At which strain along [110] under uniaxial stress does the volume per atom of Sc2AlN3 (I4/mmm) reach 10.69 Å³, within 0.01 Å³? PBE calculations in Quantum ESPRESSO are used to find out. Only 0, +1, +2 and +3 % can be used as settings for the runs.

A first calculation at 0 % returns 10.64 Å³.

The current value is too low. It is known that stretching a crystal usually gives it more volume. Accordingly, +2 % comes next and yields 10.75 Å³.

A straight line through the two latest results crosses the target at roughly +0.9 %. With +1 % as the nearest available setting, the run gives 10.69 Å³.

This meets the target within the tolerance, which ends the search.